**Searching crystals that contain nitrogen for a given volume per atom**

The task in this entry is to find, among 12 crystals that contain nitrogen, one whose volume per atom is 18.2 Å³ within 0.5 Å³. Each candidate is calculated separately with PBE in VASP 6.6.1. Known beforehand is the mean atomic mass of each candidate. It is listed here.

```
candidate,structure,mean atomic mass (u)
Hf2NO,R-3m,96.75
MgMnSi2N4,P2_1,23.93
Ca2ZrN2,Immm,39.88
In2SbN,P-4m2,91.35
Hf3Si2N,P4mm,100.94
BN,P2_1/m,12.41
MnN,Fd-3m,34.47
In3PN2,Cmmm,67.24
Ga4P3N,P-4m2,48.23
Ge4N,P6/mmm,60.91
Si2N,antifluorite,23.39
Si3N4,Cmmm,20.04
```

Among crystals that contain nitrogen, a higher mean atomic mass has mostly gone with a larger volume per atom in earlier results. I let this guide which candidate to try.

The first candidate is MnN, and its volume per atom comes out as 8.7 Å³. Too low. I therefore pick In2SbN, whose mean atomic mass is higher at 91.35 u, and obtain 24.7 Å³. A straight line through the last two results puts the target at a mean atomic mass of about 68.24 u. Of the candidates left, In3PN2 comes nearest with 67.24 u, and it gives 18.8 Å³. From the last two results, a straight line points to a mean atomic mass of about 64.79 u. I take Ge4N, whose mean atomic mass of 60.91 u is the closest remaining, and get 20.1 Å³. Contrary to the rule of thumb, Ge4N lands further from the target. The mean atomic mass evidently does not decide everything, and the search goes on. Since the result lies above the target, I choose a candidate with a lower mean atomic mass. It is Ga4P3N (48.23 u), and the result is 18.3 Å³. With this result the crystal matches the target, and I stop.